### Which strain along [11-20] under uniaxial stress brings TiS (NiAs type) to the wanted volume per atom

The question was at which strain along [11-20] under uniaxial stress the volume per atom of TiS (NiAs type) reaches 15.04 Å³, within 0.02 Å³. I answered it with SevenNet-0 calculations in SevenNet 0.13.0. Only -1.5, 0, +1.5 and +3 % are available as settings for these runs.

The first run, at 0 %, gave 14.91 Å³.

With the current value too low, and given that stretching a crystal usually gives it more volume, the sensible next step was +1.5 %. It produced 15.04 Å³.

With that, the target of 15.04 Å³ is met within the tolerance, and the search is done.